Which biaxial strain in the (010) plane gives NbMo3S8 (Pmm2) an in-plane stress of -3.811 GPa within 0.700 GPa? Runs with r2SCAN+D3(BJ) in VASP answer this. Only the settings -2.4, -1.2, +1.2 and +2.4 % are available for runs.

Starting at -2.4 %, the result is -7.160 GPa. Current value: too low. Because more stretching needs more tensile stress, the search moves to +1.2 % and obtains 3.203 GPa. A straight line through the last two runs reaches the target at about -1.2 %. The nearest available setting, -1.2 %, gives -3.422 GPa. The search is complete after three runs, as this result lies within tolerance.